Screening crystals that contain zinc by Debye temperature

Which of 13 crystals that contain zinc has a Debye temperature of 187.98 K, within 10.00 K? Each candidate is calculated in turn. The calculations use SevenNet-0+D3(BJ) in SevenNet. The table below gives the known mean atomic mass of each candidate.

| candidate | structure | mean atomic mass (u) |
|---|---|---|
| Zn2Cd2SeS3 | R3m | 66 |
| Mg4ZnCdO6 | P2/m | 31 |
| Zn3CdO4 | Cm | 47 |
| Zn2BeCdTe2Se2 | Cmm2 | 83 |
| ZnAlGaSiAs4 | I-4 | 61 |
| MgZnSn2O6 | R3 | 42 |
| Mg2Zn2CdO5 | R3m | 37 |
| ZnCd2O3 | Imm2 | 56 |
| MgZnCdO3 | Cm | 42 |
| ZnSe | wurtzite | 72 |
| Zn6Te5Se | C2 | 92 |
| ZnSnN2 | P2_1/c | 53 |
| Zn2GeSnO6 | R3 | 42 |

Earlier results cover crystals that contain zinc. In them, a lower Debye temperature usually accompanies a higher mean atomic mass. That trend guides which candidate comes next. Mg4ZnCdO6 is calculated first. Its Debye temperature is 580.28 K. The result is too high. Next comes Zn6Te5Se, with a higher mean atomic mass of 92 u. Its value is 176.69 K. The last two results define a straight line. It reaches the target at a mean atomic mass of roughly 90 u. Zn2BeCdTe2Se2, at 83 u, is the nearest remaining crystal. It yields 194.71 K. This is the crystal sought. The search is complete.